**Search over the uniaxial strain along x for a target shortest interatomic distance in C (graphite)**

We determine the uniaxial strain along x at which the shortest interatomic distance of C (graphite) reaches 1.407 Å within 0.001 Å, using PBEsol calculations in the unnamed plane-wave code. Calculations are available only at the following settings: -1.28, -0.93, 0 and +5.31 %.

The first setting, 0 %, yields 1.419 Å.
The result so far is too high. Given that stretching a crystal usually moves its atoms apart, −1.28 % is chosen next and yields 1.407 Å.
With this result inside the tolerance, the search concludes after two runs.